Using VASP with PBE, electron affinity is calculated candidate by candidate to find which of 15 films that contain phosphorus reaches 4.73 eV within 0.06 eV.

The table below lists the band gap of each candidate, known from earlier calculations.

| candidate | crystal structure | film | band gap (eV) |
|---|---|---|---|
| Al2PN(11-20) | P3m1 | 5.2 Å | 1.419 |
| Ga3In2P5(010) | Cm | 6.0 Å | 0.587 |
| B2PN(11-20) | R3m | 8.7 Å | 0.265 |
| Al8SbAs4P2N(11-20) | – | 8 Å, N at the surface | 1.239 |
| Ga2In3P5(100) | I-4m2 | 6.1 Å | 0.506 |
| Ga4SbAsP2(100) | – | 8 Å, Sb at the surface | 1.392 |
| Al3BP4(010) | Cm | 3.7 Å | 1.768 |
| Ga2SbAsP2(100) | Imm2 | 3.9 Å | 0.160 |
| Al3B2As3P2(11-20) | R3m | 7.5 Å | 0.812 |
| Al4Bi2SbP(11-20) | P3m1 | 4.3 Å | 1.555 |
| K4ZnP2(11-20) | R-3m | 5.7 Å | 0.532 |
| GaIn2AsP2(100) | Imm2 | 4.2 Å | 1.800 |
| GaP(11-20) | – | 8 Å, P at the surface | 1.745 |
| Al4GaP5(11-20) | R3m | 5.8 Å | 0.485 |
| GaInAsP(100) | Pmn2_1 | 4.1 Å | 1.734 |

For films that contain phosphorus, earlier results show that a larger band gap mostly goes with a smaller electron affinity. This trend guides the choice of the next candidate.

First in line is Al2PN(11-20), with an electron affinity of 3.96 eV.

Next is Al3B2As3P2(11-20), whose band gap of 0.812 eV is smaller. Its result is 4.41 eV.

Linear estimation from the latest pair suggests a band gap near 0.380 eV, so Al4GaP5(11-20) (0.485 eV) is next, yielding 5.10 eV.

A straight line through the last two results puts the target at a band gap of about 0.660 eV. Closest among those left is Ga3In2P5(010) (0.587 eV), which gives 4.72 eV.

This crystal is the one sought, and the search ends after four runs.